At what biaxial strain in the (001) plane does the density of CuO (P4_2/mmc) reach 6.079 g/cm³, to within 0.010 g/cm³? We answer this with calculations using PET-OMAD-S in UPET. It should be borne in mind that the computations are limited to -1.5, -0.75, 0, +0.75 and +1.5 %.

The first run, at 0 %, gives 6.188 g/cm³.

As the current value is too high and stretching a crystal usually lowers its density, the search moves to +0.75 %. This gives 6.134 g/cm³.

The straight line through the last pair of points crosses the target at about +1.51 %, so the next run is at +1.5 %, the nearest setting. It yields 6.080 g/cm³.

The value is now close enough to 6.079 g/cm³, and no further runs are needed.